For Ga2AsN (P3m1), the biaxial strain in the (10-10) plane is sought at which the density equals 5.645 g/cm³ within a tolerance of 0.005 g/cm³. The density is calculated with PET-OMAD-S using UPET 0.3.1. Calculations are available only at -1, -0.5, 0, +0.5 and +1 %.

A first calculation at −0.5 % yields 5.717 g/cm³. Because stretching a crystal usually lowers its density, a value that is too high points to 0 % as the next setting. This run gives 5.696 g/cm³. On a linear estimate from the last two points, the target would be met at about +1.21 %. A run at +1 %, the nearest setting available, gives 5.645 g/cm³. The result meets the target of 5.645 g/cm³ within the tolerance, so the search stops after three runs.